The isotropic strain at which the energy above the undeformed crystal of TiC (rock salt) reaches 16 meV/atom within 4 meV/atom is sought. It is determined by r2SCAN calculations with the unnamed code. Calculations can be carried out only at -3, -2.5, -2, -1.5, -1 and −0.5 %.

The first run, at −0.5 %, gives 2 meV/atom. It is known that the energy rises as the crystal is deformed further. With the current value too low, −1 % was therefore chosen next, and 8 meV/atom was obtained.

Not far enough yet. The next run is made further on, at −1.5 %, and gives 18 meV/atom. The target of 16 meV/atom is thus met within the tolerance, and the search is concluded after three runs.